The task: find the biaxial strain in the (0001) plane at which Te (P3_121) has a strain normal to the plane of -0.694 %, give or take 0.200 %. Each trial is a PBE+D3(BJ) calculation run in Quantum ESPRESSO. Keep in mind that results can be obtained for -2, -1, +1 and +2 % only, so those are the settings we can check.

As a starting point we take -2 %, which gives 1.546 %. So far the result is too high. Here it helps that a crystal that is stretched in a plane usually gets thinner across it. Following that, we move to +1 %, which gives -0.777 %. We are within the tolerance now, and the search stops.